Using VASP 6.6.1 with mBEEF, we look for the biaxial strain in the (10-10) plane at which the density of CdSe (wurtzite) comes to 5.42 g/cm³, to within 0.01 g/cm³. At settings other than -2, -1, 0, +1 and +2 %, no runs can be done.

Starting at -1 % yields 5.47 g/cm³.

The value so far is too high. Since stretching a crystal usually lowers its density, the next run moves to 0 %, which gives 5.42 g/cm³. That meets the target of 5.42 g/cm³: 0 %, with 5.42 g/cm³, after two runs.